The question was at which pressure the band gap of In2PI (P-6m2) reaches 0.612 eV, within 0.050 eV. I answered it with r2SCAN calculations in GPAW 26.7.0. All structures had been relaxed beforehand with rev-vdW-DF2. Only 0, 1, 2 and 4 GPa are available as settings for these runs.

Starting at 4 GPa, the calculation gave 0.000 eV. Because the starting run was at the edge of the settings and fell short, the candidates narrowed to one side. Running 1 GPa gave 0.619 eV. Since that falls inside the tolerance, no further runs were needed. In total it took two runs. Exactly 0.612 eV should lie at about 1.03 GPa, interpolating between the runs.